## Matching the volume per atom of VNi2Pd3Si3 (Amm2) to a target by changing the share of Si replaced by Ge

This section finds the share of Si replaced by Ge that gives VNi2Pd3Si3 (Amm2) a volume per atom of 12.918 Å³. The tolerance is 0.040 Å³. PBEsol calculations in VASP are used. Runs are possible only at 0, 33.3, 66.7 and 100 %.

The first run, at 66.7 %, gives 13.534 Å³. Too high. A second run at 33.3 % is needed to see the trend. It gives 13.253 Å³. The last step went the right way but not far enough. The next run is at 0 %. It gives 12.942 Å³. The result meets the target of 12.918 Å³ within the tolerance. The search ends after three runs.

Runs, in the order they were made:

| share replaced (%) | volume per atom (Å³) |
|---|---|
| 66.7 | 13.534 |
| 33.3 | 13.253 |
| 0 | 12.942 |